**Selection of a crystal with a specified maximum gap near the Fermi level from point defects in crystals that contain boron**

The aim was to identify, among 13 point defects in crystals that contain boron, a crystal whose maximum gap near the Fermi level equals 1.06 eV to within 0.10 eV. Calculations at the PBEsol level were run with VASP for one candidate at a time.

For each candidate, the distance to the site's neighbours was determined in earlier calculations. These values are listed in the following table.

| candidate | crystal structure | defect | mean distance to neighbours (Å) |
|---|---|---|---|
| Al3BN4 | P-42m | Si-doped, +2.4% biaxial strain in the (001) plane, cell of 32 atoms | 1.74 |
| KBe2BO3F2 | R32 | S-doped, cell of 36 atoms | 2.08 |
| GaBN2 | P3m1 | Sn-doped, cell of 48 atoms | 2.06 |
| Al3BAs2P2 | P3m1 | Zn-doped, cell of 32 atoms | 2.30 |
| Mg3BN3 | P6_3/mmc | Pb-doped, cell of 42 atoms | 2.50 |
| AlGaB2N4 | Cm | Mg-doped, cell of 32 atoms | 1.94 |
| Al3InB2N6 | P1 | 16.7% O | 1.62 |
| GaPbBO4 | Pnma | Si-doped, cell of 28 atoms | 1.82 |
| AlB2Sb3 | Imm2 | Zn-doped, cell of 30 atoms | 2.53 |
| Al5BN6 | R3 | Fe-doped, cell of 48 atoms | 1.96 |
| LaBN2 | P-1 | O-doped, cell of 24 atoms | 1.41 |
| SrB4S7 | Pmn2_1 | 3.57% As | 2.08 |
| B2SbAs | R3m | P-doped, cell of 64 atoms | 2.03 |

The selection is guided by earlier results for point defects in crystals that contain boron, in which a larger distance to the site's neighbours mostly went with a smaller maximum gap near the Fermi level. Fe-doped Al5BN6 was calculated first, yielding a maximum gap near the Fermi level of 1.85 eV. Since the last result was too high, a candidate with a larger distance to the site's neighbours was taken. For S-doped KBe2BO3F2 (2.08 Å), 4.18 eV was obtained. Contrary to the rule of thumb, the result for S-doped KBe2BO3F2 departed from the target. The distance to the site's neighbours alone is thus insufficient as a guide, and the search was continued. A result above the target was obtained, so Zn-doped AlB2Sb3 was selected, having a larger distance to the site's neighbours of 2.53 Å. The calculation gave 0.23 eV. A linear estimate from the last two results indicated a distance to the site's neighbours of about 2.44 Å. The nearest remaining candidate, Pb-doped Mg3BN3 (2.50 Å), yielded 1.13 eV. The target of 1.06 eV is thus met within the tolerance, and the search is concluded after four runs.